A target band gap among crystals of space group Fm-3m

Using Quantum ESPRESSO and HSE06, the band gap of 14 crystals of space group Fm-3m is calculated one candidate at a time until a value of 3.231 eV within 0.080 eV is found. Before these calculations, the structures were relaxed with PBEsol.

Values of mean atomic mass, already known, are tabulated for the candidates below.

```json
[
  {"candidate": "Cs2LiLaCl6", "mean atomic mass (u)": 62.44},
  {"candidate": "K2TaNbO6", "mean atomic mass (u)": 44.80},
  {"candidate": "Cs2PdF6", "mean atomic mass (u)": 54.03},
  {"candidate": "Rb2PdCl6", "mean atomic mass (u)": 54.45},
  {"candidate": "Rb2HfCl6", "mean atomic mass (u)": 62.46},
  {"candidate": "Ba2ZrHfO6", "mean atomic mass (u)": 64.04},
  {"candidate": "Cs2NiF6", "mean atomic mass (u)": 48.72},
  {"candidate": "Ba2CaWO6", "mean atomic mass (u)": 59.46},
  {"candidate": "Ba2ScNbO6", "mean atomic mass (u)": 50.85},
  {"candidate": "Sr2RuH6", "mean atomic mass (u)": 31.37},
  {"candidate": "Ba2RuH6", "mean atomic mass (u)": 42.42},
  {"candidate": "Cs2HfCl6", "mean atomic mass (u)": 73.00},
  {"candidate": "KLaTi2O6", "mean atomic mass (u)": 36.97},
  {"candidate": "Sr2ZrTiO6", "mean atomic mass (u)": 41.03}
]
```

The choice is guided by earlier results for crystals of space group Fm-3m, in which a higher mean atomic mass mostly came with a larger band gap. The band gap of Ba2ScNbO6, taken first, comes out as 4.235 eV. A lower mean atomic mass is sought because the last value is too high. The candidate KLaTi2O6 (36.97 u) is taken and gives 3.273 eV. This crystal is therefore the one sought, and the search ends after two runs.